### Tuning the in-plane stress of HfNiSi (half-Heusler) by biaxial strain in the (001) plane

The aim of this search is to find the biaxial strain in the (001) plane at which the in-plane stress of HfNiSi (half-Heusler) reaches 5.0 GPa, within 1.0 GPa. Each setting is checked by a calculation with PBEsol in CP2K. Runs are possible only at the following settings: -3, -1.5, +1.5 and +3 %.

The search begins at +3 %, where the calculation gives 8.9 GPa.

The value obtained so far is too high. Because more stretching needs more tensile stress, the search moves to +1.5 %, which gives 4.7 GPa.

This result lies within the tolerance around the target of 5.0 GPa, so the search stops here after two runs.